We searched 10 crystals that contain gallium for a crystal whose minimum direct gap equals 2.538 eV to within 0.100 eV, calculating one candidate at a time with PBEsol in GPAW 26.7.0. Before the properties were calculated, each structure had been relaxed at the PBE level.

The search was guided by the known mean atomic mass of each candidate, given in the table below.

```
candidate,structure,mean atomic mass (u)
GaAlP2,P3m1,39.7
GaAl3N4,P3m1,25.8
ScAl2GaN4,P4mm,28.1
Al2GaInSe6,Cm,71.2
Al2Ga2SbAs3,Cm,67.5
GaIn2BiO6,R3,60.4
GaBiO3,C2/m,65.3
AlGaO3,R3m,28.9
LaYAlGaO6,R3,42.1
GaIn2P3,I-4m2,65.4
```

Among crystals that contain gallium, earlier results showed that the minimum direct gap was mostly smaller where the mean atomic mass was higher, and candidates were chosen accordingly. The search began with Al2GaInSe6, which gave 0.713 eV. The value was below the target. A crystal with a lower mean atomic mass, LaYAlGaO6 at 42.1 u, was calculated next and yielded 4.479 eV. The straight line through the previous two results reached the target at a mean atomic mass of about 57.1 u. Among those left, GaIn2BiO6 was nearest, at 60.4 u, and its result was 2.302 eV. The search ended without a match. From the results obtained and the rule that guided the search, the mean atomic mass of the wanted crystal was expected to lie between 42.1 u and 60.4 u, but none of the untried candidates fell in that range. The closest result was that of GaIn2BiO6, at 2.302 eV.